At which pressure does the density of LiBO2 (P2_1/c) reach 2.581 g/cm³, to within 0.020 g/cm³? We answer this with PBEsol calculations in ABINIT. We can run the calculations at 0, 2, 4 and 6 GPa, and at no other settings.

We start at 0 GPa and obtain 2.225 g/cm³. Our value is too low. It is known that pressure raises the density. Following that, we try 2 GPa and obtain 2.365 g/cm³. A straight line through the two latest results hits the target at about 5.1 GPa. The closest setting is 6 GPa, with a result of 2.579 g/cm³. This meets the target of 2.581 g/cm³ within the tolerance, so no further runs are needed. In total the search took three runs.